A crystal with a specified mean nearest-neighbour distance from among crystals that contain vanadium

To find a crystal among 11 crystals that contain vanadium with a mean nearest-neighbour distance of 2.1365 Å (within 0.0300 Å), candidates were calculated one after another at the PBEsol level using Quantum ESPRESSO 7.5. The table below gives the known mean atomic mass for all candidates.

```
candidate,structure,mean atomic mass (u)
VRu,Imma,76
V3Se4,C2/m,67
TaVS4,Cmmm,60
BiVO4,I4_1/a,54
VW2CN2,P3m1,76
Mg2VBiN4,I-4m2,46
V2FeRu,P4/mmm,65
VN,zinc blende,32
NbVGa2Pb4O12,I4/mmm,65
VMnAl2B2,Amm2,30
V2CuHO6,R3,26
```

The choice among the candidates is guided by earlier results for crystals that contain vanadium, in which a higher mean atomic mass mostly came with a larger mean nearest-neighbour distance.

The search starts with V2FeRu, which yields a mean nearest-neighbour distance of 2.4980 Å. The value lies above the target, and the next candidate, Mg2VBiN4, has a lower mean atomic mass of 46 u. It yields 2.1514 Å. With this result, the search has found the crystal it was looking for, after two runs.